For Zr2Ge2TeO (P4mm), the pressure is varied until the calculated change in volume per atom equals -4.6 % within 0.3 %. All runs use PBE in VASP. Calculations are available only at the settings 2.5, 5, 7.5 and 10 GPa.

A first calculation at 10 GPa gives a value of -7.9 %. The result of the first run, made at an end of the range, is too low. Only settings on one side are left, and 7.5 GPa comes next, giving -6.3 %.

A straight line through the last two runs reaches the target at about 4.8 GPa. The nearest available setting is 5 GPa, which gives -4.5 %. This is close enough to the target of -4.6 %, and the search stops.